# Crystals that contain carbon: identification of a crystal with a specified density of states near the Fermi level

Which of 12 crystals that contain carbon has a density of states near the Fermi level of 0.272 states/eV per atom within 0.008 states/eV per atom? To answer this, the density of states near the Fermi level was calculated candidate by candidate using MS2 in GPAW 26.7.0. Atomic positions and cell parameters were taken from earlier relaxations with rev-vdW-DF2.

Known values of the mean atomic mass for the candidates are as follows.

\begin{tabular}{lr}
\hline
candidate & mean atomic mass (u) \\
\hline
SnGeSiC (P3m1) & 57.9 \\
Si2GeSnC2 (P3m1) & 45.3 \\
SiC (Pmm2) & 20.0 \\
TaSi2C3 (P3m1) & 45.5 \\
Si4GeC3 (Pmm2) & 27.6 \\
SiC (rock salt) & 20.0 \\
Te3SeC (Cm) & 94.8 \\
Si2GeC3 (P3m1) & 27.5 \\
GePbTeC (P3m1) & 104.9 \\
B2TeC (P3m1) & 40.3 \\
Si3Ge2Sn2C3 (P3m1) & 50.3 \\
SiSn2C (P-6m2) & 69.4 \\
\hline
\end{tabular}

Earlier results for crystals that contain carbon show that those with a higher mean atomic mass mostly have a higher density of states near the Fermi level. This trend guided the choice of candidates.

1. The search starts with SnGeSiC, which gives 0.174 states/eV per atom.
2. To raise the result, a candidate with a higher mean atomic mass was selected: Te3SeC, with 94.8 u. It gives 0.267 states/eV per atom.

With this result within the tolerance, the search is complete. It required two runs.